Calculations with PBEsol in VASP are used to find the biaxial strain in the (001) plane at which the minimum optical phonon frequency of Cs4SnS4 (P-43m) comes to 24.81 cm⁻¹, within 0.20 cm⁻¹. The available runs cover 0, +1.2, +2.4 and +3.6 % and nothing in between.

At 0 %, the first calculation yields 29.78 cm⁻¹. The search began at one boundary of the settings, where the value proved too high. Moving to the only side left, it tries +2.4 % and finds 24.38 cm⁻¹. The target lies between the results at 0 % and +2.4 %, so the next run goes to +1.2 %, between the two. It gives 25.51 cm⁻¹. Between +1.2 % and +2.4 %, neighbours among the available settings, the results bracket the target of 24.81 cm⁻¹ without either landing inside the tolerance. +2.4 % comes closest, at 24.38 cm⁻¹. Linear interpolation places the target at about +1.9 %.

All of the runs discussed above are gathered here in the order they were performed.

```json
[
  {"strain (%)": 0, "min. optical phonon at Γ (cm⁻¹)": 29.78},
  {"strain (%)": 2.4, "min. optical phonon at Γ (cm⁻¹)": 24.38},
  {"strain (%)": 1.2, "min. optical phonon at Γ (cm⁻¹)": 25.51}
]
```